# Which value of the pressure gives GaAlN2 (P3m1) the wanted lattice parameter c

The aim was a lattice parameter c of 5.0309 Å for GaAlN2 (P3m1), within 0.0050 Å, by varying the pressure. Calculations used PBEsol in VASP 6.6.1. Only 0, 3, 6, 9 and 12 GPa are available as settings for the runs.

A first calculation at 6 GPa yields 5.0450 Å. It is known that pressure usually shortens the lattice parameters. The result so far was too high, so the next setting was 12 GPa. This gave 4.9999 Å. A straight line through the last two runs points to about 7.9 GPa. The run at 9 GPa, the nearest setting, gives 5.0219 Å. Neither 6 GPa nor 9 GPa gives a result within the tolerance, although the two settings are neighbours and the target of 5.0309 Å lies between their results. The best result is 5.0219 Å, for 9 GPa. A straight line through both results reaches the target at roughly 7.8 GPa.